# Finding the biaxial strain in its plane that gives TaSeS (single layer) the wanted mean nearest-neighbour distance

For TaSeS (single layer), we search for the biaxial strain in its plane that gives a mean nearest-neighbour distance of 2.535 Å, within 0.002 Å. Each run uses PBEsol in GPAW. The workflow accepts only 0, +1, +2 and +4 % as settings, so the answer has to come from this list.

Starting at 0 %, we obtain 2.501 Å.

So far the result is too low. We know that stretching a crystal usually moves its atoms apart, so the next run uses +2 % and gives 2.517 Å.

A straight line through the last two points meets the target at roughly +4.3 %. At +4 %, the nearest setting, we get 2.534 Å.

This lies within the tolerance, so the search stops here after three runs.